Finding the biaxial strain in the (100) plane at which Ga2CdTe4 (I-4) reaches a target volume per atom

We want the biaxial strain in the (100) plane at which Ga2CdTe4 (I-4) has a volume per atom of 32.0 Å³. A tolerance of 0.1 Å³ is allowed. The runs use PBEsol in VASP. Runs are possible only at -2, -1, 0, +1 and +2 %.

The search begins at 0 %, where the value is 31.4 Å³. We try +1 % next, because the value is too low and stretching a crystal usually gives it more volume. The run gives 31.7 Å³. The linear estimate from the last two runs is about +2.0 %. We take +2 %, the closest available setting. The result is 32.0 Å³. This meets the target of 32.0 Å³. The search took three runs.